### Selecting from crystals of space group C2/c by effective electron mass

We look among 9 crystals of space group C2/c for one with an effective electron mass of 0.231 mₑ, within 0.040 mₑ. The effective electron mass is calculated for one candidate at a time, with PBE in Quantum ESPRESSO.

For each candidate, the minimum direct gap is known from earlier calculations. The values are as follows.

```
candidate  minimum direct gap (eV)
LiTaO3                         4.3
Li2PbO2                        2.5
Ga2Ge2O7                       2.5
K2CO3                          3.8
Na2PbO2                        2.0
Zn3As2O8                       2.4
Ca3Al2N4                       2.5
KSbS2                          1.7
Ca3In2N4                       0.8
```

In earlier results for crystals of space group C2/c, a larger effective electron mass mostly comes with a larger minimum direct gap. Candidates are chosen with this in mind. The search begins with Na2PbO2, which gives 0.796 mₑ. This is too high, so a crystal with a smaller minimum direct gap is next: Ca3In2N4, with 0.8 eV. It gives 0.163 mₑ. Below the target, the search moves to a larger minimum direct gap and takes KSbS2 (1.7 eV). This gives 0.528 mₑ. The search ended without a match. The results so far and the search rule place the wanted minimum direct gap between 0.8 eV and 1.7 eV. No untried candidate falls in that range. The closest result was that of Ca3In2N4, at 0.163 mₑ.